Among 13 crystals that contain tin, one with an effective hole mass of 0.433 mₑ, within 0.030 mₑ, is sought. Candidates are calculated one at a time with r2SCAN+rVV10 in VASP 6.6.1.

Earlier calculations provide the band gap of every candidate, listed below.

| candidate | structure | band gap (eV) |
|---|---|---|
| SnPbSeS | Amm2 | 0.804 |
| SnS | Pnma | 0.988 |
| Ge5Sn3Se8 | P1 | 0.960 |
| SnPbCl4 | R-3m | 2.456 |
| MgSn5S6 | P4mm | 0.360 |
| Sn2SeS | Pmc2_1 | 0.738 |
| Li2MgSnS4 | Pc | 3.040 |
| GeSnS2 | P4mm | 0.333 |
| Sn8Te5S3 | Cm | 0.628 |
| SnSe2 | Ibam | 1.541 |
| GeSnSb4Te8 | C2/m | 0.334 |
| Sn3PbO4 | Cm | 1.625 |
| ZnSnTe2 | P-6m2 | 0.958 |

In earlier results for crystals that contain tin, the effective hole mass is mostly larger where the band gap is larger. Candidates are chosen accordingly.

First candidate: Sn2SeS, giving 0.539 mₑ.

Too high. Next is Sn8Te5S3, whose band gap is smaller at 0.628 eV, giving 0.425 mₑ.

After two runs, Sn8Te5S3 meets the target with 0.425 mₑ.